This search looks for the thickness of a film with (0001) faces that brings the mean nearest-neighbour distance of MgSnO3 (R-3) to 2.034 Å, to within 0.004 Å, using MACE-MPA-0 calculations in MACE. The set of permitted settings is limited to 4.8, 9.5, 14.3 and 19 Å.

A first calculation at 9.5 Å gives 2.010 Å. The value is below the target, and the direction is not yet known. A second run is made at 19 Å, giving 2.036 Å. With this result inside the tolerance, the workflow finishes after two runs.